Among 14 crystals of two elements, we search for one with an elastic constant C12 of 162.7 GPa within 8.0 GPa, calculating each candidate separately with HISS in the unnamed plane-wave code. Earlier calculations provide the volume per atom of each candidate, as listed below.

| candidate | volume per atom (Å³) |
|---|---|
| Zn2Si (antifluorite) | 16.9 |
| In2Rh (antifluorite) | 20.8 |
| Al2Co (antifluorite) | 14.4 |
| NbAu3 (P4/mmm) | 17.3 |
| In2Pd (antifluorite) | 21.6 |
| NiSi2 (fluorite) | 12.7 |
| Na3P (ReO3 type) | 41.1 |
| NiMo3 (Pm-3n) | 14.0 |
| MgS (wurtzite) | 22.5 |
| Ag3P (ReO3 type) | 27.7 |
| Lu2C (R-3m) | 20.9 |
| V2W (I4/mmm) | 13.8 |
| ScCu (CsCl type) | 17.4 |
| TaPd (P4/nmm) | 16.2 |

Among crystals of two elements, a larger volume per atom has mostly come with a lower elastic constant C12 in earlier results. The search used this to decide which candidate to try.

1. We start with Ag3P, which gives an elastic constant C12 of 9.8 GPa.
2. Too low, so a crystal with a smaller volume per atom is tried: NiSi2, at 12.7 Å³, which gives 157.2 GPa.

This crystal meets the target within the tolerance, which ended the search after two runs.